To find at which share of Ge replaced by C the lattice parameter c of Si5Ge6Pb (Cm) comes to 8.0014 Å, within 0.0800 Å, we ran calculations with r2SCAN in VASP. Runs are possible at 0, 33.3, 50, 83.3 and 100 % and at no other setting.

Starting at 100 %, the calculation gives 6.3834 Å. The starting setting sat at the edge of what is available, and the value it produced is too low. That leaves only settings on one side. Running 50 % next gives 7.2773 Å. The straight line through the last two points crosses the target at about 9 %. Running at 0 %, the closest available setting, gives 8.0102 Å. That is within the accepted range of the target, so the search finishes here.